**Finding the pressure that gives AlBN2 (Pmm2) a chosen change in volume per atom**

The aim here is to find the pressure at which AlBN2 (Pmm2) has a change in volume per atom of −8.346 %, within 0.300 %. The change in volume per atom was calculated with r2SCAN+rVV10 in VASP. Runs could be performed only at 1.5, 3, 4.5 and 6 GPa.

The search begins at 3 GPa, with a result of −6.322 %.

The value is above the target. Since one run alone cannot tell us which way to go, we tried 4.5 GPa next and obtained −8.537 %.

This is within the tolerance, so the search is complete.

If one interpolates between the runs, −8.346 % is reached exactly at roughly 4.37 GPa.